**How the in-plane stress of LiF (wurtzite) responds to biaxial strain in the (0001) plane**

The target is an in-plane stress of 1.08 GPa for LiF (wurtzite), with a tolerance of 0.10 GPa. The setting varied is the biaxial strain in the (0001) plane. Each run uses PBEsol in Quantum ESPRESSO. The set of possible settings was limited to -2, -1, +1 and +2 %.

Run one is at +1 %, with a result of 0.65 GPa. The value obtained so far is too low. Since more stretching needs more tensile stress, the search moves to +2 %. This run gives 1.10 GPa. The run at +2 % gives 1.10 GPa, which is close enough to 1.08 GPa. This concludes the search.